Target: a formation energy of −0.765 eV/atom, within 0.070 eV/atom, among 11 crystals that contain arsenic. Candidates are run one by one with PBEsol+D3 in SIESTA 5.4.2. The volume per atom of each candidate, known from earlier calculations:

```
candidate,structure,volume per atom (Å³)
Ga6SbAs2P3,Cm,22.2
Al5InAs6,P31m,23.7
Ca2AsCl,R-3m,25.0
Al6SbAs2P3,Cm,22.5
Ga3AlAs4,P-4m2,22.8
Ga4AsP3,P-43m,20.7
BaLi2MgAsPO8,P3,11.4
In8Sb7As,Fmm2,33.6
In2AsP,P-4m2,26.6
LiMgAs,half-Heusler,19.2
Al3As2P,I-4m2,22.1
```

Among crystals that contain arsenic, a larger volume per atom has mostly gone with a higher formation energy in earlier results, and the choice follows this.

The search starts with In2AsP, which gives −0.189 eV/atom.

Too high. Next comes Al6SbAs2P3, with a smaller volume per atom of 22.5 Å³, giving −0.427 eV/atom.

On a straight line through the last two points, the target lies near a volume per atom of 16.7 Å³. LiMgAs (19.2 Å³) is nearest and yields −0.801 eV/atom.

This is the crystal the search was for, and no further candidate is checked.